# Searching crystals with the rock-salt structure for a wanted lattice parameter a

The question is which of 13 crystals with the rock-salt structure reaches a lattice parameter a of 4.2076 Å within 0.0400 Å. Each candidate gets its own PBE+D3(BJ) calculation in GPAW.

The candidates and their mean atomic masses, which are already known:

\begin{tabular}{lr}
\hline
candidate & mean atomic mass (u) \\
\hline
LaS & 85.48 \\
LaTe & 133.25 \\
AuBr & 138.44 \\
LaSb & 130.34 \\
GaAs & 72.32 \\
NaBr & 51.45 \\
SrS & 59.84 \\
SnP & 74.84 \\
CdS & 72.23 \\
KH & 20.05 \\
MgO & 20.15 \\
LaSe & 108.94 \\
GaTe & 98.66 \\
\hline
\end{tabular}

Among crystals with the rock-salt structure, a higher mean atomic mass has mostly gone with a larger lattice parameter a in earlier results, so I let that guide which candidate to try.

For AuBr, the first candidate, I get 5.7059 Å. That is too high, so I take a crystal with a lower mean atomic mass: MgO, with 20.15 u. It gives 4.2081 Å. That matches the target of 4.2076 Å, so the search ends here after two runs.